# Finding among crystals of space group P3m1 that contain palladium a crystal with a given maximum zone-centre phonon frequency without LO shift

To find which of 9 crystals of space group P3m1 that contain palladium reaches a maximum zone-centre phonon frequency without LO shift of 266.8 cm⁻¹ within 6.0 cm⁻¹, the candidates are calculated in turn with MACE-MPA-0 in MACE 0.3.16.

The mean atomic mass of each candidate is already known and is listed below.

| candidate | mean atomic mass (u) |
|---|---|
| FeCoPd | 73.7 |
| CoNiPd2 | 82.6 |
| Cu2Au4Pd3Sn3 | 132.5 |
| CoNiPd | 74.7 |
| CoNi2Pd | 70.7 |
| InCoAgPd3 | 100.1 |
| PdIrRuSi6 | 63.1 |
| AgAuPd2Sn2 | 125.9 |
| TiPdRuSi6 | 47.1 |

Earlier results for crystals of space group P3m1 that contain palladium show that those with a higher mean atomic mass mostly have a lower maximum zone-centre phonon frequency without LO shift. The next candidate is chosen with this in mind.

The search begins with PdIrRuSi6, which gives 323.8 cm⁻¹. Since the value is too high, a candidate with a higher mean atomic mass is chosen next. This is CoNiPd2, whose mean atomic mass is 82.6 u, and its result is 264.3 cm⁻¹. With this result inside the tolerance, the crystal is identified, and the workflow stops after two runs.